### Finding the pressure that gives Na3VAs2Cl2 (Fmm2) the wanted volume per atom

We look for the pressure that gives Na3VAs2Cl2 (Fmm2) a volume per atom of 24.38 Å³, within 0.10 Å³. Each run is a PBE calculation in GPAW. Only the settings 0, 0.5, 1 and 2 GPa can be used for the runs.

The search starts at 0 GPa, with a result of 29.60 Å³.

The current value is too high. Because pressure lowers the volume per atom, the next setting is 0.5 GPa. This run gives 24.63 Å³.

The step helped, but not enough. The next run is further on, at 1 GPa. It gives 24.08 Å³.

No setting meets the tolerance. The neighbouring settings 0.5 GPa and 1 GPa give results on either side of 24.38 Å³. The better of the two is 0.5 GPa, at 24.63 Å³. Linear interpolation puts the target near 0.73 GPa.

Here are all the runs, listed in the order in which they were done.

<table>
<tr><th>pressure (GPa)</th><th>volume per atom (Å³)</th></tr>
<tr><td>0</td><td>29.60</td></tr>
<tr><td>0.5</td><td>24.63</td></tr>
<tr><td>1</td><td>24.08</td></tr>
</table>